## Matching a target entropy at 298 K in MoP (WC type) by varying the pressure

The question here is at which pressure the entropy at 298 K of MoP (WC type) reaches 20.1 J/(K·mol of atoms), within 0.1 J/(K·mol of atoms). We answer it with PET-OMAD-S calculations in UPET. We were able to run the calculations at 0, 2, 4, 6 and 8 GPa, and at no other settings.

The initial setting is 0 GPa, and it gives 21.0 J/(K·mol of atoms). Since the value from the first run is too high and that run already used the end of the range, every remaining candidate lies on one side. The next candidate, 2 GPa, gives 20.7 J/(K·mol of atoms). Drawing a straight line through the two most recent points gives roughly 6.0 GPa for the target. The closest setting we can use is 6 GPa, and it yields 20.1 J/(K·mol of atoms). Since this matches the target of 20.1 J/(K·mol of atoms) within the tolerance, no further runs are needed.